Among 14 crystals that contain titanium, which one has a formation energy of −0.64 eV/atom to within 0.10 eV/atom? We calculate the formation energy with r2SCAN in VASP, taking one candidate at a time. As a starting point, earlier calculations supply the volume per atom of each candidate, summarised below.

```
candidate      structure  volume per atom (Å³)
Zr3TiO8             Amm2                10.987
TiNbAl4             Amm2                15.829
Ti2NbWSi4           Pmm2                14.969
TiVSi2Ge2             C2                14.169
SrTi2PbO6           P4mm                12.243
TiWCN                R3m                10.094
ZrTi6PtSi8            Pm                15.152
Ba3Ti2TaO9        P4/mmm                13.194
TiAl6Mo             C2/m                15.134
Ti8CN3              P2/m                12.527
HfTiPb3O7           I4mm                14.309
ZrHfTi2Si4Ge4       C222                16.041
ThTiB4              Cmmm                11.440
TiIrRuW             P4mm                15.115
```

Among crystals that contain titanium, a larger volume per atom mostly goes with a higher formation energy, as earlier results show. This tells us which candidates to try first.

Starting with TiNbAl4, we obtain a formation energy of −0.45 eV/atom. This is too high, so the next candidate should have a smaller volume per atom. We take ZrTi6PtSi8, with a volume per atom of 15.152 Å³, and obtain −0.71 eV/atom. This is close enough to the target of −0.64 eV/atom, so this is the crystal we set out to find.